We want to find the strain along [100] under uniaxial stress at which Al3GaO6 (Cm) has a band gap of 3.69 eV, within 0.01 eV. To find it, we use calculations with PBE, carried out in VASP. Calculations are available only at the following settings: -1, 0, +1 and +2 %.

Our starting point is 0 %, which gives 3.66 eV. Too low, then. One result alone does not show the direction, so the next run is at +1 %. The result is 3.63 eV. A straight line through the last two runs reaches the target at about −1.0 %. The nearest available setting is −1 %, which gives 3.69 eV. With this, the target of 3.69 eV is met within the tolerance, and the search is complete.